Out of 13 crystals of two elements, the goal is one with a band gap of 3.2 eV, within 0.1 eV. Candidates are calculated one after another with MGGAC in VASP 6.6.1. Before these calculations, the structures had been relaxed with a different method, HSE06.

The mean atomic mass is already known for every candidate, as listed below.

```
candidate	structure	mean atomic mass (u)
SiC	P6_3mc	20.0
TiO2	Pnma	26.6
BP	zinc blende	20.9
BAs	zinc blende	42.9
SiGe	zinc blende	50.4
ZnS	P6_3mc	48.7
Ga2S3	Cc	47.1
Cu3As	ReO3 type	66.4
SrN6	Fddd	24.5
SnO2	rutile	50.2
PbS	rock salt	119.6
GeS2	I-42d	45.6
HgSe	P3_221	139.8
```

For crystals of two elements, previous results suggest that the mean atomic mass and the band gap tend to move in opposite directions. So a candidate with a higher mean atomic mass is likely to have a smaller band gap.

The first candidate is SrN6, and its band gap comes out at 4.5 eV. We are above the target, so I chose Cu3As, which has a higher mean atomic mass (66.4 u). The calculation gives 1.0 eV. A straight line through the last two results puts the target at a mean atomic mass of about 40.1 u. Of the remaining candidates, BAs comes nearest (42.9 u), and it gives 1.8 eV. Too low. A lower mean atomic mass should help, so TiO2 is next, with a mean atomic mass of 26.6 u, and it gives 3.2 eV. So this crystal is the one, found after four runs.